The runs below search for the share of Ni replaced by Pt that gives Hf2CoNi3Si4 (Cm) a density of states near the Fermi level of 0.514 states/eV per atom, allowing 0.005 states/eV per atom either way. They were done with PBEsol in the unnamed plane-wave code. The data set contains runs for 0, 33.3, 66.7 and 100 %, and for no other settings.

The first run, at 0 %, gives 0.616 states/eV per atom. The first run used a setting at one end of the available range, and its value came out too high. Only settings on one side of it remain, so the next run uses 33.3 %. It gives 0.579 states/eV per atom. From a straight line through the last two points, the target lies at about 92 %. The run at 100 %, which is closest to that, gives 0.517 states/eV per atom. This meets the target of 0.514 states/eV per atom within the tolerance. The search took three runs in total.